The question is which of 14 crystals of three elements has an elastic constant C12 of 239 GPa, within 5 GPa. The elastic constant C12 is calculated for one candidate at a time with PET-OMat-S in UPET 0.3.1. Values of the volume per atom from earlier calculations are available for all candidates and are collected below.

| candidate | structure | volume per atom (Å³) |
|---|---|---|
| Ba3SeS2 | P-3m1 | 34.85 |
| Cs4PBr | R-3m | 54.44 |
| LiRu3Si2 | P6/mmm | 15.74 |
| Zn5Te3Se2 | R3m | 27.18 |
| In2AsP | R3m | 28.02 |
| WMo3N4 | P-3m1 | 10.13 |
| TiAl2Ni3 | P-3m1 | 12.53 |
| MgCr4Ga | P4/nmm | 13.54 |
| Si5Ge5C2 | P3m1 | 18.36 |
| Zn5Te4S | R3m | 27.64 |
| Rb2WCl6 | Fm-3m | 30.11 |
| ScAlP2 | R3m | 23.45 |
| Li2SiN2 | I4/mmm | 14.14 |
| Ga2IrRu | P4/mmm | 14.03 |

Earlier results show a trend for crystals of three elements: those with a larger volume per atom mostly have a lower elastic constant C12. Candidates are chosen with this in mind.

For MgCr4Ga, the first candidate, the result is 54 GPa. As the value is too low, a candidate with a smaller volume per atom is selected, namely WMo3N4, with 10.13 Å³. Its result is 240 GPa. The crystal thus meets the target of 239 GPa, and the search concludes.